We sought which of 8 crystals that contain silicon has a maximum zone-centre phonon frequency without LO shift of 861.2 cm⁻¹, within 10.0 cm⁻¹, calculating the maximum zone-centre phonon frequency without LO shift one candidate at a time with PET-OMAD-S+D3(BJ) in UPET 0.3.1.

Earlier calculations provide the mean nearest-neighbour distance for every candidate, as summarized below.

```
candidate         mean nearest-neighbour distance (Å)
HfSiC2 (P6_3mc)                                1.9394
ZrSi3C4 (R3m)                                  1.9116
Hf3Si3N8 (Imm2)                                1.8624
Zn2SiGeSb4 (I-4)                               2.5744
ZrSi5N8 (Pm)                                   1.7452
Si5SnC6 (P3m1)                                 1.8905
Si5PbN8 (Pm)                                   1.7600
HfSi5N8 (Pm)                                   1.7441
```

Since earlier results for crystals that contain silicon show that a larger mean nearest-neighbour distance mostly goes with a lower maximum zone-centre phonon frequency without LO shift, the candidates are chosen with this in mind.

For the first candidate, Si5SnC6, the calculation gives 921.5 cm⁻¹. As the result is too high, HfSiC2 was taken next because of its larger mean nearest-neighbour distance, 1.9394 Å, and it gives 848.4 cm⁻¹. Since the result falls short of the target, we moved to a smaller mean nearest-neighbour distance and calculated ZrSi3C4 (1.9116 Å), obtaining 859.6 cm⁻¹. As this value agrees with 861.2 cm⁻¹ within the tolerance, this is the crystal sought, and the search ends here.